At what pressure does the density of ZnSi2GeN4 (I-4) reach 4.65 g/cm³, within 0.01 g/cm³? We answer this with calculations using PBE in CP2K. Only the following settings are available for runs: 0, 1.5, 3 and 6 GPa.

At 0 GPa, the starting point, the result is 4.49 g/cm³. At this stage the value is too low. Physics helps with the next step: pressure raises the density. We therefore choose 1.5 GPa, which gives 4.53 g/cm³. A straight line through the last two runs reaches the target at about 6.0 GPa. The nearest available setting is 6 GPa, which gives 4.65 g/cm³. The value falls within the tolerance, so no further runs are needed. In all, the search took three runs.